Tuning the strain normal to the plane of Si7Ge (Amm2) by biaxial strain in the (100) plane

To find the biaxial strain in the (100) plane at which the strain normal to the plane of Si7Ge (Amm2) comes to −0.30 % within 0.06 %, we ran PET-MAD-S 1.6 calculations in UPET 0.3.1. Only the settings -1, -0.5, +0.5 and +1 % were available for the runs.

The first run, at −1 %, gave 0.58 %. Because a crystal that is stretched in a plane usually gets thinner across it and the last result was too high, the next setting followed directly: +0.5 %. Its run gave −0.27 %. This was close enough to −0.30 %, which ended the search after two runs.